We want to find, among 10 crystals of space group Cm that contain phosphorus, one with a band gap of 1.616 eV, give or take 0.060 eV. I calculate the band gap with PBE in CP2K 2026.2 for one candidate after the other.

The mean atomic mass of each candidate is already known and is listed below.

| candidate | mean atomic mass (u) |
|---|---|
| TaWMoAsP2 | 100 |
| Y2TaPO8 | 43 |
| In5AsP3N | 76 |
| In4AsP3 | 78 |
| Ta3NbAsP3 | 100 |
| Ga2AsP | 61 |
| Ga5AsP3N | 53 |
| Al2InAsP2 | 51 |
| Al5AsP3N | 32 |
| TaNb3As4P4 | 74 |

The choice was guided by earlier results for crystals of space group Cm that contain phosphorus, where those with a higher mean atomic mass mostly had a smaller band gap.

I started with In5AsP3N, which gave 0.000 eV. Too low, so the search moved to a lower mean atomic mass. The next candidate, Y2TaPO8 with 43 u, gave 2.716 eV. From the two latest results, a straight line suggests a mean atomic mass of roughly 56 u. Among the remaining candidates, Ga5AsP3N is closest with 53 u. Its result was 0.000 eV. Drawing a straight line through the last two results, the target should lie near a mean atomic mass of 47 u. The closest remaining candidate is Al2InAsP2 (51 u), which gave 1.588 eV. That matches the target of 1.616 eV within the tolerance, so this is the crystal I was looking for. It took four runs to find it.